**The biaxial strain in the (10-10) plane that gives GaSb (wurtzite) a chosen volume per atom**

At which biaxial strain in the (10-10) plane does the volume per atom of GaSb (wurtzite) reach 28.1 Å³? A deviation of 0.1 Å³ is allowed. The runs use PET-OMAD-S in UPET. The settings at which a calculation may be performed are restricted to -3, -2, -1 and 0 %.

At 0 %, the first run yields 28.5 Å³. So far the result was too high. It is known that stretching a crystal usually gives it more volume. That pointed to -2 % as the next setting. The run gave 27.8 Å³. A linear estimate from the last two runs points to about -1.1 %. The run at -1 % is the nearest possible. Its value is 28.1 Å³. The target is 28.1 Å³, and this is within the tolerance. We stop here.

The next table gathers the runs. Each row is one run, in the order it was made.

\begin{tabular}{lr}
\hline
strain (\%) & volume per atom (Å³) \\
\hline
0 & 28.5 \\
-2 & 27.8 \\
-1 & 28.1 \\
\hline
\end{tabular}